**Finding the share of Co replaced by Ir at which MnCoGe2 (P6/mmm) reaches a target formation energy**

The aim of this numerical experiment is to find the share of Co replaced by Ir at which the formation energy of MnCoGe2 (P6/mmm) reaches -0.081 eV/atom, within 0.007 eV/atom, using PBEsol calculations in VASP 6.6.1. Only the settings 0, 33.3, 66.7 and 100 % are admissible in the runs, which means that the search proceeds over these values alone.

A first calculation at 33.3 % gives a value of -0.200 eV/atom.

Because the value is too low and the direction of the change is not yet known, a second calculation is carried out at 0 %, giving -0.232 eV/atom.

The last step went the wrong way, so the next run is made on the other side, at 66.7 %, and gives -0.152 eV/atom.

Moving on in the same direction, as the last step did not go far enough, we calculate at 100 % and obtain -0.085 eV/atom.

Since this falls inside the tolerance, the search ends, after four runs in total.